Setting the volume per atom of Ba2SnO4 (I4/mmm) by biaxial strain in the (001) plane

The task is to determine the biaxial strain in the (001) plane that brings the volume per atom of Ba2SnO4 (I4/mmm) to 16.59 Å³ within 0.03 Å³. All runs use r2SCAN in the unnamed plane-wave code. Runs are available only at the following settings: -1.6, -0.8, 0, +0.8 and +1.6 %.

At 0 %, the first result is 16.44 Å³. Status: too low. Because stretching a crystal usually gives it more volume, the search moves to +1.6 %, which yields 16.79 Å³. Drawing a straight line through the last two points puts the target near +0.69 %. The run at +0.8 %, the closest available setting, gives 16.61 Å³. This is within tolerance of the target, and the search ends.